Among 10 crystals of space group P3m1, a crystal is sought whose minimum direct gap is 1.247 eV, within 0.040 eV. Each candidate is calculated in turn with r2SCAN+D3(BJ), using GPAW. Before these calculations, the structures were relaxed with PBE+D3(BJ), which is not the method used here. For all candidates the mean atomic mass is known in advance, as listed here.

```
candidate    mean atomic mass (u)
Ga2SeS                       62.6
Ga6In2Se5S3                  71.2
Ga8Se7S                      71.4
SiSeS                        46.4
Ga4SeS3                      56.8
In4SeS3                      79.3
AlGa4In3Te8                 104.4
Al4SeS3                      35.4
CuSbPCl                      62.9
SiPbN2                       65.8
```

Among crystals of space group P3m1, a higher mean atomic mass has in earlier results mostly gone with a smaller minimum direct gap. The search makes use of this.

Starting with In4SeS3, the result is 1.060 eV. As the value is below the target, Ga8Se7S is tried next, having a lower mean atomic mass (71.4 u). It yields 1.257 eV. This matches the target of 1.247 eV within the tolerance, so the search is complete.